### Matching a set Debye temperature within crystals that contain titanium

Which of 12 crystals that contain titanium has a Debye temperature of 436.3 K, within 10.0 K? The Debye temperature is calculated for one candidate at a time with MACE-MPA-0 in MACE. Candidates and their volume per atom, from prior calculations:

```
candidate     structure  volume per atom (Å³)
KLaTiRuO6          P4mm                  12.5
ZrTi2PtSi4           Pm                  15.4
Ti2N             rutile                  12.3
TiPdSi            P-62m                  14.9
Hf5Ti3N8           C2/m                  11.0
Sc2TiSbO6            R3                  12.5
Hf3TiCN3           I4mm                  11.3
Ti2NbCo8Cu         Pmm2                  12.4
CaLaTi2O6         Fm-3m                  12.1
TiTa2NbO8          Cmmm                  11.8
Ti5Ni4Pt4Ge3         Pm                  14.6
TiFe2Pd            P4mm                  13.7
```

The choice follows a trend seen in earlier results for crystals that contain titanium: where the volume per atom is larger, the Debye temperature is mostly lower.

The search starts with Hf5Ti3N8, which gives 526.2 K.

The result exceeds the target. Next is a crystal with a larger volume per atom, Ti2N (12.3 Å³), which gives 689.2 K.

Ti2N does not follow the rule of thumb: its result moved away from the target. Other factors besides volume per atom play a part. Since the value is above the target, a candidate with a larger volume per atom follows: TiPdSi, at 14.9 Å³. Result: 429.9 K.

It matches the target of 436.3 K. Search complete after three runs.